We are looking for a crystal with a density of 7.35 g/cm³, within 0.30 g/cm³, among 16 crystals that contain carbon. The density of each candidate is calculated with PET-OMAD-S in UPET, one by one.

To guide the search, the mean atomic mass of each candidate is listed below:

| candidate | structure | mean atomic mass (u) |
|---|---|---|
| Ta2Nb2BC | P-3m1 | 95 |
| ZrNb2C3 | P-3m1 | 52 |
| Lu4TeSeC2 | R3m | 116 |
| ZrSi2Ge2C | Cm | 51 |
| HfMoPC | P3m1 | 79 |
| Si9GeC2 | Pm | 29 |
| TiNbAlC | P-3m1 | 45 |
| WGeC2 | P3m1 | 70 |
| Ti4C3 | R-3m | 33 |
| TiSiC2 | Cm | 25 |
| Si4SnC5 | P3m1 | 29 |
| Na6CS | Pmmm | 23 |
| GeSn2Pb4C | P3m1 | 144 |
| Ti3C2 | R3m | 34 |
| Hf3Nb5C2N6 | Amm2 | 69 |
| Hf2CN | Pmmn | 96 |

Among crystals that contain carbon, a higher mean atomic mass has mostly gone together with a higher density in earlier results. That helps decide which candidate to try.

We start with TiNbAlC, which comes out at 5.34 g/cm³. The result is below the target, so we turn to a crystal with a higher mean atomic mass, namely Hf3Nb5C2N6 (69 u), which gives 10.43 g/cm³. The linear estimate from the last two results is a mean atomic mass of about 54 u. That makes ZrNb2C3, with 52 u, the nearest remaining match, and it gives 7.52 g/cm³. So this is the crystal we set out to find, and it took three runs to get there.